# Finding a crystal with a target bulk modulus among crystals of space group P-3m1

The aim is to find, among 12 crystals of space group P-3m1, one with a bulk modulus of 61 GPa to within 10 GPa. Each candidate is calculated in turn with PET-OMAD-S in UPET 0.3.1. Below is the volume per atom of each candidate, as obtained in earlier calculations.

```json
[
  {"candidate": "Ga3NiRu2", "volume per atom (Å³)": 12.9},
  {"candidate": "Y3Mg2In", "volume per atom (Å³)": 26.0},
  {"candidate": "Ta3WN4", "volume per atom (Å³)": 10.5},
  {"candidate": "Ti3Ru2Os", "volume per atom (Å³)": 14.2},
  {"candidate": "Bi2SO2", "volume per atom (Å³)": 18.1},
  {"candidate": "Mg3Sb2", "volume per atom (Å³)": 25.7},
  {"candidate": "CdPb2S3", "volume per atom (Å³)": 23.6},
  {"candidate": "MgPb2S3", "volume per atom (Å³)": 22.8},
  {"candidate": "MgZn2N2", "volume per atom (Å³)": 10.8},
  {"candidate": "WMo5N6", "volume per atom (Å³)": 9.8},
  {"candidate": "Ba2SnS3", "volume per atom (Å³)": 29.3},
  {"candidate": "Mg3Bi2", "volume per atom (Å³)": 27.6}
]
```

Candidates are chosen using a trend seen in earlier results for crystals of space group P-3m1. Those with a larger volume per atom mostly show a lower bulk modulus.

First, Ga3NiRu2: the result is 196 GPa.

This is too high, so the next candidate has a larger volume per atom: CdPb2S3, with 23.6 Å³. It gives 62 GPa.

With this, the crystal that was looked for is found.